# Finding the biaxial strain in the (100) plane that gives Sr3ZrHfTiO9 (Amm2) a chosen minimum direct gap

The minimum direct gap of Sr3ZrHfTiO9 (Amm2) is to be brought to 3.375 eV, within 0.005 eV, by choosing the biaxial strain in the (100) plane. r2SCAN calculations in VASP are used. Runs can be made at -1.5, -0.75, 0, +0.75 and +1.5 % only.

The first run, at +1.5 %, gives 3.304 eV. A result that is too low at an extreme setting leaves settings on one side only. The search therefore continued with +0.75 %. This run gave 3.329 eV.

The last two runs define a straight line. It meets the target at about −0.63 %. The next run is at −0.75 %, the nearest setting. The result is 3.377 eV. The search ends at −0.75 %. The value there is 3.377 eV, which meets the target.